A crystal with a density of 14.317 g/cm³, within 0.400 g/cm³, was sought among 12 crystals that contain tungsten. The density was calculated for one candidate after another with PET-MAD-S 1.6 in UPET 0.3.1. Below, each candidate is given with its mean atomic mass, which was known in advance.

| candidate | mean atomic mass (u) |
|---|---|
| K2TlWF6 (Fm-3m) | 58.0 |
| CaWO4 (I4_1/a) | 48.0 |
| W3MoSe12 (P4/mmm) | 99.7 |
| W4SN (I-4m2) | 130.2 |
| W3Mo5N8 (Cm) | 71.5 |
| Rb2TlWF6 (Fm-3m) | 67.3 |
| TiTa3WC5 (Imm2) | 83.5 |
| Ta3AgPtW3 (Pmmm) | 174.7 |
| WMoP3N (Cm) | 64.5 |
| W4BTe (I-4m2) | 145.6 |
| WMo2TeO12 (Cm) | 43.5 |
| WMo (Pmmm) | 139.9 |

For crystals that contain tungsten, a higher mean atomic mass has been found in earlier results to go mostly with a higher density. The choice was guided by this. The first candidate taken was WMoP3N, and its density came out as 7.949 g/cm³. To bring the result up, WMo was taken next, as its mean atomic mass of 139.9 u is higher. It gave 14.623 g/cm³. This agrees with the target of 14.317 g/cm³ within the tolerance, and the search was concluded with this crystal. In total, two runs were made.